Calculations with LDA in VASP 6.6.1 are used to determine the biaxial strain in its plane at which HfPtTe2Se2 (single layer) attains a mean nearest-neighbour distance of 2.5836 Å, to within 0.0005 Å. At our disposal are runs at the settings -1.5, -0.75, 0, +0.75 and +1.5 % and at no others, and it is within this set that the answer has to be found.

At 0 %, the starting point, the result is 2.5821 Å. It is known that stretching a crystal usually moves its atoms apart. With the current value too low, this fixes the side on which the search must continue, and the run with +0.75 % returned 2.5847 Å. The search ends without a setting that meets the tolerance. The neighbouring settings 0 % and +0.75 % give results on either side of 2.5836 Å, but neither lies close enough to it. The nearer of the two is +0.75 %, with 2.5847 Å, and a straight line between the two results reaches 2.5836 Å at about +0.43 %.